### Crystals of four elements: locating a target elastic constant C12

Which of 11 crystals of four elements has an elastic constant C12 of 40.67 GPa, within 4.00 GPa? Candidates are calculated one after another with PET-OMat-S in UPET. Earlier calculations give the volume per atom of each candidate, as listed below.

| candidate | volume per atom (Å³) |
|---|---|
| Mg4Hg4Se3S5 (R3m) | 26.401 |
| MgCdSnS3 (P3m1) | 21.299 |
| YZnFeO4 (R3m) | 12.898 |
| AlPbAsSe (P4/mmm) | 24.529 |
| Fe6Co6NiPt (P4mm) | 11.738 |
| Mn2NiAuSb2 (R3m) | 19.755 |
| NaFeAs2O6 (R3) | 12.877 |
| AlBiAsP (P3m1) | 28.262 |
| Ti4AlCN4 (R3m) | 9.594 |
| BaSrHf2O6 (Fm-3m) | 14.506 |
| LaAlFe2O6 (R3) | 11.455 |

In earlier results for crystals of four elements, crystals whose volume per atom is larger mostly had a lower elastic constant C12. The search follows this rule within the family.

1. The search opens with Mn2NiAuSb2, whose elastic constant C12 comes out as 69.07 GPa.
2. Too high a value calls for a larger volume per atom. The candidate Mg4Hg4Se3S5, with 26.401 Å³, is calculated next and gives 40.19 GPa.

Here the crystal that was looked for is found, and no further candidates are needed.